## Screening crystals that contain aluminium for a target bulk modulus

The task is to find, among 12 crystals that contain aluminium, a crystal whose bulk modulus is 205.3 GPa within 6.0 GPa. Each candidate is computed in turn with PET-OMat-S in UPET 0.3.1.

The formation energy of each candidate is known from earlier calculations and is listed in the table below.

\begin{tabular}{lrr}
\hline
candidate & structure & formation energy (eV/atom) \\
\hline
Al5CoPt3Ru & Amm2 & -0.85 \\
Cr4AlPbC2 & P-6m2 & 0.05 \\
Sc3AlGa4As8 & Pm & -0.49 \\
Al4Ga2Sb3P3 & Pm & -0.27 \\
Al2GaP3 & Imm2 & -0.56 \\
Al3Ga3Sb4As2 & Pmm2 & -0.21 \\
AlIn3Ag4Te8 & C2 & -0.32 \\
AlGaBiAs & I2\_12\_12\_1 & -0.14 \\
HfAlB4 & Pmmm & -0.45 \\
Al2RhIr & P4/mmm & -1.02 \\
Al5GaP5N & Cm & -0.58 \\
Al2CoCu & Pmn2\_1 & -0.32 \\
\hline
\end{tabular}

For crystals that contain aluminium, a higher formation energy mostly goes with a lower bulk modulus, as earlier results show. We use this to choose. We begin with Al2GaP3 and obtain 79.4 GPa. Too low, then. Next is Al2RhIr, whose formation energy of −1.02 eV/atom is lower, and it yields 208.5 GPa. That result matches the target of 205.3 GPa, and the search stops after two runs.